## Determination of the biaxial strain in the (001) plane that gives PtP2 (Pa-3) a specified minimum direct gap

Calculations with PBEsol in CP2K 2026.2 are used to find the biaxial strain in the (001) plane that brings the minimum direct gap of PtP2 (Pa-3) to 1.67 eV within 0.01 eV. Only the following settings can be evaluated: -1.5, 0, +1.5 and +3 %.

The first run, at 0 %, gives 1.64 eV.

The result lies below the target. To establish the direction, a second run is carried out at +1.5 %, which yields 1.52 eV.

The previous change moved away from the target. A run on the other side, at -1.5 %, gives 1.68 eV.

This satisfies the tolerance, and the search is concluded.

If interpolated between the runs, exactly 1.67 eV would correspond to approximately -1.12 %.